Search over thickness of a film with (010) faces for a chosen density of states near the Fermi level of Ta3CN2 (Amm2)

At which thickness of a film with (010) faces does the density of states near the Fermi level of Ta3CN2 (Amm2) reach 0.478 states/eV per atom, within 0.030 states/eV per atom? I answer this with PBEsol calculations in Quantum ESPRESSO. The available settings are 4.6, 9.2, 13.7 and 18.3 Å. I cannot run the calculation at any other value.

The run at 18.3 Å comes first and gives 0.357 states/eV per atom.

Because the first run, at the end of the range, gave a value that was too low, I could only move in one direction. I chose 9.2 Å and obtained 0.481 states/eV per atom. The search is complete after two runs, as the result falls within the tolerance.